## Determination of the strain along [001] under uniaxial stress at which ZrNiPt2Si4 (Pm) attains a specified transverse strain

The aim is a transverse strain of 0.47 % (tolerance 0.10 %) for ZrNiPt2Si4 (Pm), to be reached by adjusting the strain along [001] under uniaxial stress. All runs are carried out with VASP at the PBEsol level. Calculations are available only at the settings -2.4, -1.2, +1.2 and +2.4 %.

A first calculation is made at −2.4 %, with the result 1.08 %.

The current value being too high, the next setting is taken on the side indicated by the fact that a crystal that is stretched in one direction usually shrinks across it. At −1.2 %, 0.52 % is found. The target of 0.47 % is thus reached within the tolerance, and the search ends here.